### Pressure required for a target density in CdSe (zinc blende)

Target: a density of 6.05 g/cm³ for CdSe (zinc blende), within 0.02 g/cm³. Variable: pressure. Method: Stillinger-Weber in LAMMPS 22 Jul 2025. Runs are available only at 0, 1, 2, 3 and 4 GPa.

At 2 GPa the result is 5.95 g/cm³. The result so far is too low, and pressure raises the density. This points to 4 GPa, which gives 6.14 g/cm³.

A straight line through the last two runs reaches the target at about 3.1 GPa. The nearest available setting, 3 GPa, gives 6.05 g/cm³. The result lies within tolerance. Total: three runs.